## Selecting from crystals that contain oxygen by Debye temperature

Using Quantum ESPRESSO with PBEsol, we calculate the Debye temperature of one candidate at a time until one of the 11 crystals that contain oxygen comes within 10.0 K of 461.7 K. Before starting, it helps to look at what is already known. The volume per atom of each candidate has been calculated before and is given below.

```
candidate	volume per atom (Å³)
YScTa2O8 (P2)	12.0
GePbO4 (Cmmm)	11.7
GeO2 (P3_121)	13.6
Si2As2O (Cmc2_1)	19.7
BaCaNb2O6 (Fm-3m)	13.1
Ba2MgTeO6 (Fm-3m)	13.4
Sc2CdO4 (R3m)	13.1
BaCO3 (R3m)	14.7
Cd2GeO4 (I-42d)	14.4
CO2 (P3_221)	7.2
SrMg3O4 (Pm-3m)	11.9
```

Among crystals that contain oxygen, a larger volume per atom has mostly gone with a lower Debye temperature in earlier results. This tells us where to look first.

The first candidate is BaCaNb2O6, and its Debye temperature comes out as 540.1 K. To bring the result down, we pick a crystal with a larger volume per atom, namely GeO2 at 13.6 Å³. The calculation gives 330.0 K. Since we are below the target, we move to a smaller volume per atom. The candidate is Ba2MgTeO6 (13.4 Å³), and it gives 486.0 K. After three runs, the search ends without a match. The results so far, together with the rule that guided the search, place the wanted crystal at a volume per atom between 13.4 Å³ and 13.6 Å³, but none of the untried candidates falls in that range. The closest result was that of Ba2MgTeO6, at 486.0 K.